The maximum zone-centre phonon frequency without LO shift as a search criterion across crystals that contain phosphorus

We search 13 crystals that contain phosphorus for a maximum zone-centre phonon frequency without LO shift of 402.6 cm⁻¹. The tolerance is 10.0 cm⁻¹. Candidates are calculated one after the other with PW91 in SIESTA.

Earlier calculations provide the following values of mean nearest-neighbour distance.

```
candidate  structure  mean nearest-neighbour distance (Å)
GaBP2            R3m                                 2.12
BaPI              Cc                                 2.93
InAuP2         P-4m2                                 2.49
Al4As3P           Cm                                 2.44
GaIn2Sb2P       P3m1                                 2.66
Sc2PCl3       P4/mmm                                 2.54
GaInP2         P-4m2                                 2.46
AgP2          P2_1/c                                 2.32
In2AsP           R3m                                 2.62
KHfPBr2        P-6m2                                 2.74
AlInP2         P-4m2                                 2.45
Al3P2N         I-4m2                                 2.19
TaP          WC type                                 2.54
```

Among crystals that contain phosphorus, those with a larger mean nearest-neighbour distance mostly have a lower maximum zone-centre phonon frequency without LO shift, according to earlier results. The search uses this trend. A first calculation, for KHfPBr2, gives 310.1 cm⁻¹. Since this is too low, a crystal with a smaller mean nearest-neighbour distance is taken next: In2AsP, with a mean nearest-neighbour distance of 2.62 Å, which gives 291.9 cm⁻¹. Against expectation, In2AsP moved the result away from the target. Mean nearest-neighbour distance is only part of the picture. The search continues. Since the value is too low, we try AlInP2. Its mean nearest-neighbour distance of 2.45 Å is smaller. The result is 407.1 cm⁻¹. The tolerance is met. The search is complete after three runs.